### Which biaxial strain in the (001) plane gives LaNbO4 (I4_1/a) the wanted volume per atom

Which biaxial strain in the (001) plane puts the volume per atom of LaNbO4 (I4_1/a) at 14.71 Å³, allowing 0.02 Å³ either way? Runs with PBE in VASP 6.6.1 provide the answer. The calculations could be run only at -1, 0, +1 and +2 %.

The first run, at 0 %, gives 14.40 Å³.

So far the value is too low. Physics tells us that stretching a crystal usually gives it more volume. That points the search toward +1 %. The run there gives 14.56 Å³.

Following a straight line through the last two points leads to about +1.9 %. The nearest setting on offer is +2 %, and it yields 14.72 Å³.

It lies within the tolerance of the target. No further run is needed.